## NbCoGe (half-Heusler): setting the shear modulus by share of Ge replaced by Si

The aim is to find the share of Ge replaced by Si at which the shear modulus of NbCoGe (half-Heusler) reaches 114.46 GPa, to within 0.40 GPa. Calculations with PBEsol in VASP are used for this. The available settings are limited to 0, 25, 50, 75 and 100 %.

First run: 110.40 GPa at 50 %.

As the value is too low and the direction is not yet known, the next run is at 75 %. It yields 112.53 GPa.

By a linear estimate the target lies at about 98 %. The nearest setting is 100 %, and it returns 114.38 GPa.

The result is close enough to the target, and no further runs are needed.